Aim of this experiment: find, among 12 crystals that contain aluminium, one with a band gap of 1.080 eV (tolerance 0.100 eV). Method: HSEsol in VASP, one candidate after the other. The calculations used structures that had first been relaxed with PBE. Each candidate is listed below with its mean atomic mass, which is known in advance.

| candidate | mean atomic mass (u) |
|---|---|
| ScAlGaN3 (Imm2) | 31 |
| SrTiAl2O6 (R32) | 29 |
| ScAlIn2O6 (P-6m2) | 40 |
| ScAlBi2O6 (P4/mmm) | 59 |
| Al3In3Sb4P2 (Cm) | 81 |
| AlIn3Bi4 (P-43m) | 151 |
| Al3As2P (P3m1) | 44 |
| NbAlO4 (P-4m2) | 31 |
| Al2SbP (R3m) | 52 |
| YScAlN3 (P3m1) | 34 |
| AlGaIn4As2P4 (Cm) | 69 |
| Al2In4P3N3 (Cm) | 54 |

Earlier results for crystals that contain aluminium show that those with a higher mean atomic mass mostly have a smaller band gap. This guides the choice of the next candidate.

We start with YScAlN3 and obtain a band gap of 1.297 eV.

That is too high, so a crystal with a higher mean atomic mass is next: ScAlIn2O6, with a mean atomic mass of 40 u. It gives 3.534 eV.

ScAlIn2O6 does not follow the rule of thumb: its result lies further from the target. This shows that the mean atomic mass is not all that matters. The search continues. We are above the target and go to a higher mean atomic mass: the calculation for Al3In3Sb4P2, with a mean atomic mass of 81 u, yields 0.239 eV.

A straight line through the two latest points gives a mean atomic mass of about 71 u. The nearest candidate left is AlGaIn4As2P4 (69 u), which gives 1.131 eV.

This value matches the target of 1.080 eV, so the crystal is the one sought, and we stop here.